The question here is at which pressure the lattice parameter c of AlBiO3 (R3c) reaches 13.4519 Å, within 0.0200 Å. We answer it with calculations using PBE in CP2K. Keep in mind that runs exist for 0, 2.5, 5 and 10 GPa only.

At 5 GPa, the first run gives 13.2403 Å. At this point the result is too low. It is known that pressure usually shortens the lattice parameters. The search therefore continues with 2.5 GPa, and the value becomes 13.3460 Å. From a linear estimate based on the last two runs, the target should lie at about 0.0 GPa. Running at 0 GPa, the closest available setting, gives 13.4634 Å. This meets the target within the tolerance. In total the search took three runs.